We are looking for a crystal among 9 films with (010) faces whose electron affinity is 3.8 eV, give or take 0.1 eV. Each candidate is calculated separately with PBE in GPAW 26.7.0. The crystal structures had been relaxed with r2SCAN before these calculations.

Here are the band gaps of the candidates, all from earlier calculations.

\begin{tabular}{lrrr}
\hline
candidate & crystal structure & film & band gap (eV) \\
\hline
CaC2(010) & C2/c & 8.2 Å & 2.1 \\
GeSnTe2(010) & Cm & 12.9 Å & 0.7 \\
Zn2SnO4(010) & Pbam & 9.7 Å & 1.5 \\
MgPbS2(010) & Pmmn & 14.2 Å & 1.4 \\
MgCd2Te2Se(010) & Cm & 9.0 Å & 1.8 \\
In3SbP2(010) & Imm2 & 12.9 Å & 0.5 \\
InAlN2(010) & Pna2\_1 & 10.0 Å & 1.3 \\
Au2O3(010) & Fdd2 & 9.6 Å & 0.3 \\
Ta2O5(010) & Cmmm & 19.7 Å & 0.8 \\
\hline
\end{tabular}

We can use a trend from earlier results here. For films with (010) faces, those with a larger band gap mostly have a smaller electron affinity.

The search begins with CaC2(010). Its electron affinity is 3.2 eV.

We are below the target. The next crystal, Zn2SnO4(010), has a smaller band gap (1.5 eV) and gives 4.7 eV.

Drawing a straight line through the last two points, we expect the target near a band gap of 1.9 eV. We pick MgCd2Te2Se(010) (1.8 eV), the nearest remaining, and get 3.8 eV.

That matches the target within the tolerance, and the search ends with this crystal.